At which strain along [010] under uniaxial stress does the volume per atom of Na5In3O4 (Pmm2) reach 17.879 Å³, within 0.007 Å³? This is determined here through r2SCAN calculations in VASP 6.6.1. Calculations are available only at the following settings: -1, -0.5, 0, +0.5 and +1 %.

The run at 0 % returns 17.813 Å³.

At this stage the result is too low. It is known that stretching a crystal usually gives it more volume. The search therefore moves to +1 %, where the value is 17.880 Å³.

The value is sufficiently close to the target of 17.879 Å³, and the search is complete after two runs.

Interpolation between the calculated points gives about +0.985 % for a value of exactly 17.879 Å³.